## Screening single layers for a target energy above the bulk

We look for a crystal among 8 single layers whose energy above the bulk is 0.36 J/m², to within 0.01 J/m². Each candidate is calculated in turn with PBE+D2, using Quantum ESPRESSO.

The following table lists the mean nearest-neighbour distance of each candidate, taken from earlier calculations.

| candidate | mean nearest-neighbour distance (Å) |
|---|---|
| MoSe2 | 2.540 |
| MoTeSe | 2.611 |
| NiO2 | 1.879 |
| MoS2 | 2.414 |
| C | 1.424 |
| As2O3 | 1.820 |
| CoTe2 | 2.571 |
| MoTe2 | 2.736 |

In earlier results for single layers, crystals with a larger mean nearest-neighbour distance were mostly found to have a higher energy above the bulk. This is taken into account when selecting the next candidate.

1. The first candidate is CoTe2, and its energy above the bulk comes out as 0.80 J/m².
2. That is above the target, so we choose As2O3, whose mean nearest-neighbour distance of 1.820 Å is smaller. It gives 0.20 J/m².
3. From a linear estimate through the last two results, the target lies near a mean nearest-neighbour distance of 2.020 Å. The closest remaining candidate is NiO2, at 1.879 Å, which gives 0.35 J/m².

This crystal therefore meets the requirement, which completes the search.